Using SIESTA 5.4.2 with WC, we determined which thickness of a film with (11-20) faces brings the band gap of Mg2Zn2SeS3 (P3m1) to 2.67 eV, allowing a deviation of 0.02 eV. Runs are available at 3.9, 5.9, 7.9 and 9.8 Å and at no other settings.

The first run, at 5.9 Å, gives 2.92 eV. Since the first value is above the target and its dependence on the setting is not yet known, a second run at 7.9 Å was made. The result is 2.86 eV. The previous step fell short of the target while moving the right way. The next setting, 9.8 Å, gives 2.66 eV. As this falls within the tolerance, the search stops, having taken three runs in total.

A full record of the runs, in the order in which they were made, is given below.

```
thickness (Å)	band gap (eV)
5.9	2.92
7.9	2.86
9.8	2.66
```